At which biaxial strain in the (0001) plane does the band gap of MgZnO2 (R-3m) reach 2.25 eV, within 0.02 eV? Calculations with WC in FLEUR MaX-R8.1 answer this. All calculations use crystal structures relaxed previously with PBE. The available settings are limited to -2, -1, 0, +1 and +2 %.

The run at 0 % comes first and gives 2.35 eV. The value is above the target. To find the direction, a second run is made at -1 %, giving 2.41 eV. A linear estimate from the last two results puts the target near +1.7 %. The closest setting is +2 %, which gives 2.20 eV. A linear estimate points to roughly +1.3 %, so the next run is at the nearest setting, +1 %. It gives 2.28 eV. Between the adjacent settings +1 % and +2 %, the result passes the target of 2.25 eV. Both values miss the tolerance. The best available is +1 %, giving 2.28 eV. Interpolating linearly, the target would be reached at about +1.4 %.

Below, each run appears in the order in which it was made.

```
strain (%)	band gap (eV)
0	2.35
-1	2.41
2	2.20
1	2.28
```